At which pressure does the lattice parameter a of Ba2LaCu3O7 (Pmmm) reach 3.8313 Å, within 0.0040 Å? Calculations with r2SCAN in VASP 6.6.1 answer this. Runs are available only at 0, 2.5, 5, 7.5 and 10 GPa.

A first calculation at 0 GPa yields 3.8811 Å. So far the value was too high. The next setting, 5 GPa, lies on the side indicated by the fact that pressure usually shortens the lattice parameters. Its result was 3.8413 Å. Since the target was not yet reached, the search goes further to 10 GPa, which gives 3.8079 Å. A linear estimate from the last two results puts the target near 6.5 GPa. The closest setting is 7.5 GPa, which gives 3.8237 Å. The target of 3.8313 Å falls between the results of the neighbouring settings 5 GPa and 7.5 GPa. No setting lies between them, and neither result is within the tolerance. 7.5 GPa gives the closest value, 3.8237 Å. Linear interpolation estimates the crossing at about 6.4 GPa.